### Ta3NbC4 (Cmmm): determination of the strain along [001] under uniaxial stress required for a specified uniaxial stress

The aim is to establish, by PET-OMat-S calculations in UPET 0.3.1, the strain along [001] under uniaxial stress at which the uniaxial stress of Ta3NbC4 (Cmmm) equals 6.10 GPa to within 1.00 GPa. Calculations can only be run at the following settings: -3, -1.5, +1.5 and +3 %.

At -3 % the result is -12.99 GPa. The result stands too low, and more stretching needs more tensile stress. On that basis -1.5 % is chosen next and gives -6.08 GPa.

Drawing a straight line through the two most recent results puts the target near +1.1 %. At +1.5 %, the closest available setting, the result is 5.92 GPa. That lies within tolerance, and no further runs are needed.

All calculations referred to above are set out below in the order performed.

```
strain (%)  uniaxial stress (GPa)
-3                         -12.99
-1.5                        -6.08
1.5                          5.92
```